We determine, through calculations with PET-OMat-S in UPET, the share of Ga replaced by Al at which the maximum zone-centre vibration frequency of GaInN2 (P3m1) equals 622.6 cm⁻¹ within 4.0 cm⁻¹. Runs were possible at 0, 33.3, 66.7 and 100 % and at no other settings, which limits the question to these points.

At 100 %, the initial run gives 693.9 cm⁻¹.

With the first run at a limit of the range and its value too high, the search could move in one direction only. It turned next to 33.3 %, and the result was 675.8 cm⁻¹.

The direction was right, the distance not yet sufficient, so the next run at 0 % gives 621.9 cm⁻¹.

This lies within the tolerance, so the search ends here.

Between the calculated points, a value of exactly 622.6 cm⁻¹ would correspond to about 0.4 %.